### Finding the pressure at which HfNb5CN5 (P3m1) reaches a target lattice parameter c

The task is to find the pressure at which HfNb5CN5 (P3m1) has a lattice parameter c of 15.081 Å, to within 0.009 Å. Each run uses PBEsol in VASP. Runs can only be done at 0, 4, 8 and 12 GPa. Nothing in between is available.

Starting at 4 GPa, the calculation returns 15.193 Å. So far the result is too high. It is known that pressure usually shortens the lattice parameters. This points to 12 GPa as the next setting, and it gives 15.077 Å. The target of 15.081 Å is met within the tolerance, and the search finishes after two runs. Between the runs, interpolation gives about 11.72 GPa as the point of exactly 15.081 Å.